Which strain along [001] under uniaxial stress gives AlWMo2 (Ama2) the transverse strain we want?

At which strain along [001] under uniaxial stress does the transverse strain of AlWMo2 (Ama2) reach -0.599 %, within 0.070 %? I answer this with MACE-MPA-0 calculations in MACE. You can choose among -2.4, -1.2, +1.2 and +2.4 %, since these are the settings at which runs can be done.

The first calculation is at +2.4 %. It gives -0.734 %. With the value too low, I look at what we know: a crystal that is stretched in one direction usually shrinks across it. This points me to -1.2 %, and that run gives 0.395 %.

With the target between the results at -1.2 % and +2.4 %, I go to +1.2 % next and obtain -0.379 %. The search ends without a match. The target of -0.599 % lies between the results for +1.2 % and +2.4 %, which are neighbours, yet both miss the tolerance. I report +2.4 % as the closest, with -0.734 %. Interpolating linearly between the two gives about +1.9 %.